For PtIrO4 (Pmmm), we look for the biaxial strain in the (001) plane that brings the volume per atom to 11.04 Å³, allowing a tolerance of 0.01 Å³. Each run is a calculation with MACE-MPA-0 in MACE. We should keep in mind that runs can only be made at the following settings: -1.5, -1, -0.5 and 0 %.

The first calculation is done at 0 %. It gives 11.20 Å³. The value so far is too high. Since stretching a crystal usually gives it more volume, the next setting should lie on the side this indicates, and so we take -0.5 %, which gives 11.12 Å³.

From a linear estimate based on the last two runs, the target should lie near -1.00 %. The run at -1 %, as close as the settings allow, gives 11.04 Å³. That meets the tolerance, and we can stop after three runs.